**Selecting one of the crystals of space group Ima2 by its mean nearest-neighbour distance**

In this exercise, the mean nearest-neighbour distance of 12 crystals of space group Ima2 is calculated candidate by candidate with PET-OMAD-S in UPET, until one is found at 2.7631 Å within 0.0400 Å. For all candidates, the mean atomic mass is known in advance. The values are as follows.

| candidate | mean atomic mass (u) |
|---|---|
| ZrWC | 95.69 |
| ZrSnN2 | 59.49 |
| Al2AsP | 39.96 |
| GeO2 | 34.88 |
| TaPbP2Cl | 97.11 |
| ZrHfGa | 113.15 |
| YAlN2 | 35.98 |
| HfSnN2 | 81.30 |
| TiCoMo | 67.58 |
| ZnGeN2 | 41.51 |
| CaZnCd | 72.62 |
| GeSnN2 | 54.84 |

The choice is guided by a tendency seen in earlier results for crystals of space group Ima2: a higher mean atomic mass mostly goes with a larger mean nearest-neighbour distance.

1. The first calculation, for HfSnN2, yields a mean nearest-neighbour distance of 2.0787 Å.
2. The value lies below the target, which points to a crystal with a higher mean atomic mass. For ZrHfGa, with 113.15 u, the result is 2.7752 Å.

This meets the requirement, and the search is complete after two runs.